To find at which thickness of a hydrogen-capped film with (110) faces the band gap of GeSn (zinc blende) comes to 1.069 eV, within 0.060 eV, we ran calculations with r2SCAN in the unnamed code. The crystal structures had been relaxed with PBE before these calculations were run. Calculations can be run only at the following settings: 4.4, 6.6, 8.8 and 11 Å.

We start at 4.4 Å, which gives 1.689 eV.

The starting setting sat at the edge of what is available, and the value it produced is too high. That leaves only settings on one side. Running 8.8 Å next gives 0.831 eV.

The target lies between the results at 4.4 Å and 8.8 Å, so the next run is at 6.6 Å, between them. It gives 1.101 eV.

That result is close enough to 1.069 eV, and the search stops.